We're looking through 13 crystals that contain molybdenum for a formation energy of -0.671 eV/atom, with a tolerance of 0.050 eV/atom. The formation energy of each candidate is calculated with r2SCAN in the unnamed code as we go. The table below lists the mean nearest-neighbour distance of each candidate, known from earlier calculations.

| candidate | mean nearest-neighbour distance (Å) |
|---|---|
| AlIrWMo (Pmmm) | 2.629 |
| MoGeH2O6 (R-3) | 1.537 |
| NbCo3Ru3Mo (Pm) | 2.561 |
| Ba2FeMoO6 (Fm-3m) | 2.146 |
| TaMo2CN2 (P-6m2) | 2.193 |
| TiMoN (Imma) | 2.044 |
| CuIrWMo (Pmm2) | 2.688 |
| TaMo3 (Fm-3m) | 2.756 |
| AgMo (R-3m) | 2.753 |
| TiNbMo2Si8 (Pm) | 2.535 |
| ZrMo3CN3 (Amm2) | 2.135 |
| HfNbMo2N4 (P4/mmm) | 2.175 |
| HfMo3N4 (P-3m1) | 2.193 |

Because earlier results for crystals that contain molybdenum show a larger mean nearest-neighbour distance mostly paired with a higher formation energy, the mean nearest-neighbour distance guides which candidate to try.

1. First up is AgMo, at 0.565 eV/atom.
2. The value is too high. A crystal with a smaller mean nearest-neighbour distance is taken next, HfNbMo2N4 (2.175 Å), and gives -0.833 eV/atom.
3. The result lies below the target. The next candidate therefore has a larger mean nearest-neighbour distance, namely TaMo2CN2 at 2.193 Å, and gives -0.702 eV/atom.

So this is the crystal we were looking for.